# Which of the crystals of space group I-4m2 has the wanted minimum direct gap

Which of these 15 crystals of space group I-4m2 has a minimum direct gap of 2.3 eV, within 0.1 eV? I answered this with PBEsol calculations in GPAW, one candidate after another. The mean nearest-neighbour distance of each candidate is known from earlier calculations:

| candidate | mean nearest-neighbour distance (Å) |
|---|---|
| TaSi2BiO8 | 1.744 |
| B3SbAs2 | 2.112 |
| ZrTiO4 | 1.980 |
| RbGaH4 | 1.832 |
| MgHg2S3 | 2.500 |
| Ga2BAs3 | 2.301 |
| Si4GeC5 | 1.901 |
| Zn3SeS2 | 2.346 |
| Al3SbAs2 | 2.508 |
| Zn2CdSeS2 | 2.385 |
| MgHg2SeS2 | 2.523 |
| ZrGeO4 | 1.933 |
| ZrTiSi2O8 | 1.708 |
| Be4HgTe5 | 2.476 |
| Al3Sb2P | 2.538 |

I rely on a trend seen in earlier results for crystals of space group I-4m2: those with a larger mean nearest-neighbour distance mostly have a smaller minimum direct gap.

The first candidate is B3SbAs2, and its minimum direct gap comes out as 0.8 eV. That is too low, so I take a crystal with a smaller mean nearest-neighbour distance: TaSi2BiO8, with 1.744 Å. It gives 1.6 eV. Too low, so I move to a smaller mean nearest-neighbour distance and pick ZrTiSi2O8 (1.708 Å). The result is 2.7 eV. I am closing this search without a match. From the results so far and the rule that guided the search, the crystal I am looking for should have a mean nearest-neighbour distance between 1.708 Å and 1.744 Å, but none of the untried candidates falls in that range. The closest result was that of ZrTiSi2O8, at 2.7 eV.